We look for the pressure at which Ca2ZnN2 (I4/mmm) has a band gap of 0.47 eV. A difference of 0.02 eV is allowed. The runs use PBEsol in Quantum ESPRESSO 7.5. We can only run the calculation at 0, 4, 8 and 16 GPa. No other settings are available.

At 0 GPa, the first run gives 0.66 eV. The first setting lies at the end of the range. Its value is too high. So the search continues on the one side that is left, with 8 GPa. This gives 0.46 eV. This meets the target. The search is over after two runs. If we interpolate between the runs, we get 0.47 eV exactly at about 7.60 GPa.